Picking one of the single layers by its electron affinity

Among 11 single layers, which one reaches an electron affinity of 4.943 eV, within 0.050 eV? We calculate the electron affinity with HSE03 in VASP 6.6.1, candidate by candidate. These calculations use structures that were relaxed with PBEsol. Previous calculations already give one property for each candidate. That property is the band gap. The table shows it.

```
candidate  band gap (eV)
ZrHf2S6             1.74
Zr3Se2S4            1.40
PbBi2Te4            1.26
Zr2TeSeS2           0.64
MnCl2               4.24
BaBi2Te4            1.53
Sn3S2O4             3.78
ZrHf2SeS5           1.59
WS2                 2.29
ZrS3                1.76
ZrHfS6              1.73
```

The trend holds within single layers. Earlier results link a larger band gap to a smaller electron affinity in most cases. So the band gap guides the choice. The first candidate is MnCl2. Its electron affinity comes out as 3.283 eV. The last result is too low. So the next candidate has a smaller band gap: PbBi2Te4, at 1.26 eV. It gives 4.304 eV. Too low. The next choice is Zr2TeSeS2, whose band gap is smaller, at 0.64 eV. Its result is 5.003 eV. The search ends here without a match. From the results so far and the rule that guided the search, the wanted crystal should have a band gap between 0.64 eV and 1.26 eV. None of the untried candidates has a band gap in that range. The closest result was that of Zr2TeSeS2, at 5.003 eV.